The mean nearest-neighbour distance of Zr2Hf2CN2 (R3m) depends on the biaxial strain in the (0001) plane. Runs with PBEsol in VASP 6.6.1 are used to find where it comes to 2.246 Å, within 0.001 Å. Runs can only be done at -0.75, 0, +0.75 and +1.5 %. Nothing in between is available.

We start at 0 % and obtain 2.252 Å.

The value so far is too high. Since stretching a crystal usually moves its atoms apart, the next run moves to -0.75 %, which gives 2.246 Å.

The target of 2.246 Å is met within the tolerance, and the search finishes after two runs.